KLiTe2 (P6_3/mmc): density as controlled by pressure

Target: a density of 3.495 g/cm³ ± 0.020 g/cm³ for KLiTe2 (P6_3/mmc). The setting varied is pressure, and each run is a PBE calculation in GPAW 26.7.0. The available settings are limited to 0, 0.5, 1, 1.5 and 2 GPa.

At 2 GPa, the starting point, the result is 3.866 g/cm³. The current value is too high, and pressure raises the density. The search therefore continued with 1 GPa, which produced 3.697 g/cm³. On a straight-line estimate the target falls at about -0.20 GPa, so the next run is at the nearest setting, 0 GPa. It gives 3.492 g/cm³. This meets the target within the tolerance, and the search finished after three runs.